The task is to find, among 11 crystals that contain boron, one whose effective hole mass is 0.284 mₑ to within 0.020 mₑ. Each candidate is calculated in turn with r2SCAN in the unnamed code. Earlier calculations provide the band gap for all candidates, listed here.

| candidate | structure | band gap (eV) |
|---|---|---|
| LiBS2 | I-42d | 2.8 |
| BN | wurtzite | 5.8 |
| Al3BAs2P2 | Fmm2 | 1.3 |
| LiPbBO4 | I-4 | 1.8 |
| Ga2BSbAs2 | P3m1 | 1.0 |
| Sc3Al3GaIn4BN12 | P3 | 1.7 |
| B7Sb2As2P3 | R3m | 0.4 |
| Ga2InB3P3N3 | P31m | 0.5 |
| AlGaBAs3 | P3m1 | 0.5 |
| GaCu2BS4 | I-42m | 1.0 |
| B3PC6N2 | P1 | 2.0 |

The search is guided by a trend seen in earlier results for crystals that contain boron, where a larger band gap mostly goes with a larger effective hole mass.

We start with AlGaBAs3. Its effective hole mass is 0.172 mₑ.

We fell short, so next comes Ga2BSbAs2, whose band gap of 1.0 eV is larger. Its result is 0.151 mₑ.

The result for Ga2BSbAs2 moved away from the target, against the rule of thumb. So band gap is not all that counts, and we carry on with the search. To bring the result up, we pick a crystal with a larger band gap, namely Al3BAs2P2 at 1.3 eV. The calculation gives 0.297 mₑ.

So this crystal fits the target within the tolerance, and we stop here.